Picking one of the crystals that contain silicon by its heat capacity at 300 K

Our question: which of 11 crystals that contain silicon has a heat capacity at 300 K of 21.58 J/(K·mol of atoms), within 0.40 J/(K·mol of atoms)? We calculate the heat capacity at 300 K for one candidate at a time, with r2SCAN in VASP 6.6.1.

We already know the volume per atom of every candidate from earlier calculations. Here they are.

| candidate | structure | volume per atom (Å³) |
|---|---|---|
| WSi2 | P6_222 | 13.3 |
| Si3Ge | Fmm2 | 21.8 |
| SiC | P6_3mc | 10.3 |
| Si3SnO8 | Cmmm | 8.8 |
| SiSe2 | I-42d | 26.4 |
| Si3GeO8 | Pmmm | 8.2 |
| SiGe | P-3m1 | 21.3 |
| ZrNiSi | Pnma | 14.9 |
| SiO2 | I-42d | 15.0 |
| NiSiGe | half-Heusler | 14.2 |
| SiC | zinc blende | 10.3 |

In earlier results for crystals that contain silicon, volume per atom and heat capacity at 300 K mostly rise together. So we pick candidates by their volume per atom.

The first candidate is NiSiGe. Its heat capacity at 300 K comes out at 23.26 J/(K·mol of atoms). Above the target, so the next candidate should have a smaller volume per atom. SiC (P6_3mc), at 10.3 Å³, gives 13.33 J/(K·mol of atoms). Draw a straight line through the last two results. It puts the target at a volume per atom of about 13.5 Å³. Of the candidates left, WSi2 comes nearest, at 13.3 Å³. It gives 21.53 J/(K·mol of atoms). This crystal meets the target, 21.58 J/(K·mol of atoms), and we stop after three runs.